Search over biaxial strain in the (0001) plane for a chosen in-plane stress of Mg (hcp)

This search sought the biaxial strain in the (0001) plane giving Mg (hcp) an in-plane stress of 1.497 GPa, within 0.200 GPa. All runs used PBE with SIESTA. Runs were possible only at -2, -1, +1 and +2 %.

Run 1 was made at -2 % and gave -1.658 GPa. It is known that more stretching needs more tensile stress. Because the current value was too low, +1 % was chosen next. It gave 0.698 GPa. A straight line through the two latest runs gave about +2.0 % for the target, so the next run was at +2 %, the closest available. It gave 1.446 GPa. This was within the tolerance, and the search for 1.497 GPa ended after three runs.